Which of 10 crystals of space group P4/mmm that contain oxygen has an elastic constant C11 of 340 GPa, within 3 GPa? We calculate elastic constant C11 for one candidate at a time, at the r2SCAN level with VASP. As a starting point, the table below gives the mean nearest-neighbour distance of each candidate from earlier calculations.

| candidate | mean nearest-neighbour distance (Å) |
|---|---|
| BaTaPO2 | 2.3366 |
| BaZr2PbO6 | 2.2600 |
| Ba2ZrPbO6 | 2.2788 |
| KLaZr2O6 | 2.2261 |
| LuBi2ClO4 | 2.3834 |
| Ba2InSbO6 | 2.1856 |
| TaPbNO2 | 2.1878 |
| Ba2ZrTiO6 | 2.1874 |
| Mg3ZnO4 | 2.0982 |
| ZrTiPb2O6 | 2.1488 |

Earlier results for crystals of space group P4/mmm that contain oxygen indicate that those with a larger mean nearest-neighbour distance mostly have a lower elastic constant C11, which is used to guide the search.

First in line is Mg3ZnO4, with an elastic constant C11 of 346 GPa. Since the value is too high, Ba2InSbO6 is tried next, having a larger mean nearest-neighbour distance of 2.1856 Å. It yields 280 GPa. A smaller mean nearest-neighbour distance is needed, and ZrTiPb2O6 (2.1488 Å) is calculated next, returning 309 GPa. The search concluded without a match. Based on the results obtained and the rule guiding the selection, the desired crystal should have a mean nearest-neighbour distance between 2.0982 Å and 2.1488 Å, yet none of the remaining untried candidates falls within this range. The closest computed value, 346 GPa, was found for Mg3ZnO4.